Target for BP (zinc blende): a mean nearest-neighbour distance of 1.9575 Å, within 0.0002 Å. I vary the strain along [110] under uniaxial stress and calculate each setting with HSE06 in VASP. My calculations are restricted to -2, -1, 0, +1 and +2 %, so the answer has to come from those runs.

I start at 0 %, which gives 1.9566 Å. The last result is too low, and stretching a crystal usually moves its atoms apart. I therefore chose +2 % as the next setting. Result: 1.9579 Å. The linear estimate from the last two runs is about +1.4 %. Nearest setting available: +1 %. Result: 1.9574 Å. That is inside the tolerance, and I need no further runs.